The formation energy of 11 crystals that contain copper is calculated one by one with PBEsol (SIESTA 5.4.2) until one reaches -0.8955 eV/atom within 0.0800 eV/atom.

Earlier calculations give the following mean nearest-neighbour distance for the candidates.

| candidate | mean nearest-neighbour distance (Å) |
|---|---|
| Cu2Rh (I4/mmm) | 2.523 |
| ZnCdCu4Ge2Se8 (Amm2) | 2.411 |
| LaCu5 (P6/mmm) | 2.565 |
| TiCuS2 (R-3m) | 2.224 |
| InCuSn2 (P4/mmm) | 3.123 |
| CuSnSb2 (R3m) | 2.621 |
| GaCu2BSe4 (I-4) | 2.221 |
| Ni2CuAgSn4 (P2/m) | 2.572 |
| Cu2Ag3PdSn2 (R3m) | 2.762 |
| Ba4ZnCu2HgO8 (I4/mmm) | 2.104 |
| Ta2FeCuO7 (C2) | 1.889 |

The choice of candidates relies on earlier results for crystals that contain copper, in which a larger mean nearest-neighbour distance has mostly come with a higher formation energy. The first candidate, CuSnSb2, gives 0.2318 eV/atom. Above target, so smaller mean nearest-neighbour distance next: Ba4ZnCu2HgO8, mean nearest-neighbour distance 2.104 Å, gives -1.8278 eV/atom. From the last two results, linearly, target at mean nearest-neighbour distance ≈ 2.338 Å. ZnCdCu4Ge2Se8 comes closest with 2.411 Å and gives -0.2381 eV/atom. Linear estimate: mean nearest-neighbour distance about 2.284 Å. Closest remaining candidate TiCuS2 (2.224 Å): -0.9469 eV/atom. This is the crystal sought. Search closed.